Which of 8 crystals that contain silver has a bulk modulus of 127 GPa, within 4 GPa? The bulk modulus is calculated with PBEsol in the unnamed code, one candidate at a time.

Each candidate's formation energy, known from earlier calculations, is shown in the table.

| candidate | formation energy (eV/atom) |
|---|---|
| AlAgSiTe3Se (P1) | -0.26 |
| TiCu2Ag (I-4m2) | 0.04 |
| Al5Ag (C2/m) | -0.01 |
| La2Ag17 (R-3m) | -0.09 |
| Cu2Ag (cubic Laves) | 0.07 |
| Ba2CuAgO3 (Cm) | -1.61 |
| TiCoAg2 (P4mm) | -0.03 |
| AgAuSn (I4/mmm) | -0.13 |

Earlier results for crystals that contain silver show that those with a higher formation energy mostly have a higher bulk modulus. This guides the choice.

With TiCu2Ag as the starting point, the result is 147 GPa.

Since the result exceeds the target, AlAgSiTe3Se follows, with a lower formation energy of -0.26 eV/atom, and yields 34 GPa.

Linear estimate: a formation energy near -0.01 eV/atom. The closest remaining candidate is Al5Ag at -0.01 eV/atom, which yields 90 GPa.

Between -0.01 eV/atom and 0.04 eV/atom is where the formation energy of the wanted crystal should lie, judging by the results so far and the rule used for the search. No untried candidate lies in that range, so the search ends without a result. The closest value, 147 GPa, belongs to TiCu2Ag.